Which share of Ca replaced by Pb gives CaTe (rock salt) a lattice parameter a of 6.3565 Å, to within 0.0080 Å? Calculations with PET-OMAD-S in UPET 0.3.1 are used to find out. Consider only 0, 25, 50, 75 and 100 %, since runs at any other setting are not possible here.

At 25 %, the calculation yields 6.3398 Å. This is too low. One run does not show which direction raises the value, so a second run is made at 75 %. It gives 6.4159 Å. The target lies between the results at 25 % and 75 %. The next run is therefore at 50 %, between them. It gives 6.3823 Å. The settings 25 % and 50 % are neighbours, and the target 6.3565 Å lies between their results, but neither result is within the tolerance. The closer of the two is 25 %, with 6.3398 Å. Linear interpolation between the two results reaches the target at about 35 %.

The runs described above are listed below in the order in which they were made.

| share replaced (%) | a (Å) |
|---|---|
| 25 | 6.3398 |
| 75 | 6.4159 |
| 50 | 6.3823 |